What we set out to find was the share of Br replaced by Cl that brought the formation energy of Cd3Br4F2 (I4/mmm) to -1.36 eV/atom within 0.01 eV/atom, using PBE calculations in VASP 6.6.1. Only the settings 0, 25, 50, 75 and 100 % are admissible for the calculations.

At 75 %, the starting point, the calculation gave -1.32 eV/atom. The value so far was too high. One point could not tell us the direction, so a second run at 25 % was needed, and it gave -1.27 eV/atom. That was the wrong way. The next run was at 100 %, on the opposite side, and came out at -1.35 eV/atom. So we had hit the target within the tolerance and stopped.

All of the runs from above are collected in the table below, first to last.

```
share replaced (%)  formation energy (eV/atom)
75                                       -1.32
25                                       -1.27
100                                      -1.35
```